## Which of the crystals of space group P3m1 that contain iridium has the wanted density of states near the Fermi level

Among 9 crystals of space group P3m1 that contain iridium, one with a density of states near the Fermi level of 1.24 states/eV per atom, within 0.01 states/eV per atom, is sought. Calculations with PBEsol in GPAW 26.7.0 are run one candidate at a time.

The mean atomic mass is known for all candidates. It is listed below.

```
candidate,mean atomic mass (u)
Ni2Ir3RuSi3,97.7
Co7Ir3,98.9
Ni2CuIr3,126.3
CoIr,125.6
NiAgIr2,137.8
IrTeO,111.9
CuPtIr,150.3
Ni2AgIr3,133.7
Ni2Ir3Ru,132.5
```

We choose candidates using a trend in earlier results for crystals of space group P3m1 that contain iridium. In these, the density of states near the Fermi level is mostly higher when the mean atomic mass is higher. We start with Ni2Ir3RuSi3, which gives 0.68 states/eV per atom. The result is below the target. The next choice is CuPtIr, with a higher mean atomic mass of 150.3 u. It gives 1.29 states/eV per atom. Too high. A crystal with a lower mean atomic mass is next. NiAgIr2 has 137.8 u and gives 1.24 states/eV per atom. This crystal meets the target. The search took three runs.